This section describes a search for the strain along [001] under uniaxial stress that brings the density of GaCuSe2 (P4/mmm) to 6.94 g/cm³, within 0.01 g/cm³. All runs use PBEsol in Quantum ESPRESSO 7.5. Runs can be carried out at -3, -1.5, 0, +1.5 and +3 % only.

The search begins at 0 %, where the result is 6.82 g/cm³. At this stage the result is too low. It is known that stretching a crystal usually lowers its density. The search therefore moves to -1.5 %, where the calculated value is 6.88 g/cm³.

On a linear estimate from the last two runs, the target lies near -3.0 %. The closest setting available is -3 %, and the result there is 6.95 g/cm³. The deviation from 6.94 g/cm³ is within the tolerance. The search is therefore complete after three runs.

The runs described above are listed below in the order in which they were performed.

```
strain (%)  density (g/cm³)
0                      6.82
-1.5                   6.88
-3                     6.95
```